The pressure at which BaSi2 (P6/mmm) attains a change in volume per atom of -3.070 %, within 0.100 %, is sought through calculations with PBEsol in VASP. Values exist only at 0.5, 1, 1.5 and 2 GPa, with no intermediate settings.

At 1 GPa the result is -1.611 %. The result exceeds the target, and a single run fixes no direction, so a trial at 2 GPa is made, giving -3.066 %. The target of -3.070 % is thus met within the tolerance.